Which of 9 point defects in crystals that contain carbon has a maximum gap near the Fermi level of 1.1 eV, within 0.1 eV? The maximum gap near the Fermi level is calculated with PBEsol in Quantum ESPRESSO 7.5 for one candidate at a time. The table below lists the distance to the site's neighbours of every candidate, taken from earlier calculations.

```json
[
  {"candidate": "TiSiC2", "crystal structure": "P6_3mc", "defect": "Ta-doped, cell of 32 atoms", "mean distance to neighbours (Å)": 2.0303},
  {"candidate": "ZnCdC2O6", "crystal structure": "R-3", "defect": "25% Ga", "mean distance to neighbours (Å)": 1.7652},
  {"candidate": "NbInC2", "crystal structure": "P6_3mc", "defect": "N-doped, cell of 32 atoms", "mean distance to neighbours (Å)": 2.1461},
  {"candidate": "Ti2Si3C5", "crystal structure": "R3m", "defect": "20% N", "mean distance to neighbours (Å)": 1.9290},
  {"candidate": "ZrSiC2", "crystal structure": "R3m", "defect": "25% Sb", "mean distance to neighbours (Å)": 2.1512},
  {"candidate": "HfSi4C5", "crystal structure": "I-4", "defect": "N-doped, cell of 40 atoms", "mean distance to neighbours (Å)": 1.9292},
  {"candidate": "VAlC2", "crystal structure": "P6_3mc", "defect": "Pb-doped, cell of 32 atoms", "mean distance to neighbours (Å)": 2.2078},
  {"candidate": "SnC", "crystal structure": "P6_3mc", "defect": "Ga-doped, cell of 32 atoms", "mean distance to neighbours (Å)": 2.0761},
  {"candidate": "NiCO3", "crystal structure": "R-3c", "defect": "Au-doped, cell of 40 atoms", "mean distance to neighbours (Å)": 2.2652}
]
```

For point defects in crystals that contain carbon, earlier results indicate that maximum gaps near the Fermi level mostly fall as distances to the site's neighbours rise. Candidates are chosen accordingly.

First candidate: N-doped HfSi4C5. Its maximum gap near the Fermi level is 1.6 eV.

Too high. Next is Ga-doped SnC, with the larger distance to the site's neighbours of 2.0761 Å, giving 0.9 eV.

From a straight line through the last two points, the target corresponds to a distance to the site's neighbours of about 2.0341 Å. Ta-doped TiSiC2, at 2.0303 Å, comes nearest among those left and yields 1.1 eV.

With a target of 1.1 eV, this crystal meets the criterion, and no further crystals are needed.